Which of 13 crystals that contain selenium has a bulk modulus of 18 GPa, to within 2 GPa? Candidates are calculated one after another with vdW-DF-C09 in SIESTA 5.4.2.

The table below shows the mean nearest-neighbour distance of each candidate, as obtained in earlier calculations.

| candidate | mean nearest-neighbour distance (Å) |
|---|---|
| ZrSnSe4 (P-3m1) | 2.718 |
| Zn2SeS (P3m1) | 2.348 |
| K2Se (antifluorite) | 3.288 |
| CdSe (zinc blende) | 2.655 |
| Al2TeSe (R3m) | 2.572 |
| Cs2HgSe (Heusler) | 3.603 |
| MgSe (zinc blende) | 2.593 |
| PtSeS (P-3m1) | 2.480 |
| HgSe (zinc blende) | 2.689 |
| PtSe2 (CdI2 type) | 2.544 |
| AlGaSe5 (I-4) | 2.489 |
| Ge3Te2Se (P3m1) | 2.822 |
| CaSn3Se2S2 (P4/mmm) | 2.945 |

In earlier results for crystals that contain selenium, those with a larger mean nearest-neighbour distance have, for the most part, a lower bulk modulus. The selection of candidates takes this into account.

1. MgSe is taken as the starting candidate, and its bulk modulus is found to be 47 GPa.
2. Too high, so K2Se is tried next, with a larger mean nearest-neighbour distance of 3.288 Å. Its result is 19 GPa.

This crystal therefore meets the target of 18 GPa within the tolerance and is the one sought.